At which biaxial strain in the (001) plane does HfSn3Se8 (I-42m) have a density of 6.472 g/cm³, to within 0.009 g/cm³? We address this with PBEsol calculations in VASP. Runs were possible only at the settings -1.5, -0.75, 0, +0.75 and +1.5 %.

The starting point is -1.5 %. It gives 6.553 g/cm³.

The value obtained so far is too high. Since stretching a crystal usually lowers its density, the search moves to -0.75 %. This run gives 6.516 g/cm³.

The last two runs suggest, on a straight line, a setting of about +0.14 %. The closest available choice is 0 %, which gives 6.472 g/cm³.

This value meets the target of 6.472 g/cm³ within the tolerance. The search is complete.

The following table repeats each run from the text above in sequence.

```
strain (%)	density (g/cm³)
-1.5	6.553
-0.75	6.516
0	6.472
```